The volume per atom of Si3Sn (P3m1) should come to 24.51 Å³, within 0.07 Å³. I searched for the biaxial strain in the (0001) plane that does this, using GFN1-xTB in tblite. We can only run it at -2, -1, 0, +1 and +2 %.

First I tried 0 %. The result was 24.12 Å³.
The value is too low. From physics, stretching a crystal usually gives it more volume. So the next run uses +2 %. The result is 24.83 Å³.
A straight line through the two latest results hits the target near +1.1 %. The nearest setting is +1 %, and there the result was 24.47 Å³.
This lies within the tolerance of the target. The search took three runs.